This part concerns TaMoTe4 (single layer). Using PBE calculations in Quantum ESPRESSO, I search for the biaxial strain in its plane at which its mean nearest-neighbour distance is 2.766 Å, give or take 0.001 Å. I can only run calculations at the following settings: 0, +1, +2 and +3 %.

I started at +2 %, which gives 2.773 Å.

The value so far was too high. Since stretching a crystal usually moves its atoms apart, I moved to +1 %, on the side this points to, and obtained 2.766 Å. That result, 2.766 Å at +1 %, is close enough to 2.766 Å, and the search ends here after two runs.